At which biaxial strain in the (0001) plane does the maximum zone-centre phonon frequency without LO shift of ZnCdTe2 (R3m) come to 234.5 cm⁻¹, within a tolerance of 0.9 cm⁻¹? To answer this, a series of bond-order calculations was run in LAMMPS. Calculations are available only at -3, -2, -1 and 0 %, so the answer can be given only in terms of these settings.

Starting at 0 %, the first run returns 225.9 cm⁻¹. The opening run used a setting at the limit of the range, and its value turned out to be too low. This left only one side of the range open, so the search moved on to −1 %, where the value was 228.4 cm⁻¹.

The last two runs, joined by a straight line, suggest that the target lies at about −3.4 %. The next run therefore uses −3 %, the nearest setting available, and gives 237.0 cm⁻¹. From a straight line through the last two results, the target should be reached at about −2.4 %, and the run at the nearest available setting, −2 %, yields 232.6 cm⁻¹. The search ends without a setting that meets the tolerance. The target of 234.5 cm⁻¹ lies between the results at the neighbouring settings −3 % and −2 %, yet neither comes close enough, the nearer being −2 % with 232.6 cm⁻¹. A straight line between the two results would reach the target at about −2.4 %.